Target: formation energy of SrNiO3 (P6_3/mmc) equal to -1.80 eV/atom, tolerance 0.08 eV/atom. Variable: share of O replaced by S. Method: r2SCAN. Program: VASP 6.6.1. Runs are available only at the following settings: 0, 33.3, 66.7, 83.3 and 100 %.

Run 1, at 33.3 %: -1.53 eV/atom.

Result too high. To establish the direction, the next run is at 66.7 %: -1.30 eV/atom.

Reversing direction, the run at 0 % gives -1.95 eV/atom.

No available setting meets the tolerance. The target of -1.80 eV/atom falls between the results for 0 % and 33.3 %, which are adjacent settings. Closest result: -1.95 eV/atom, with 0 %. A straight line between the two results gives the target at approximately 12 %.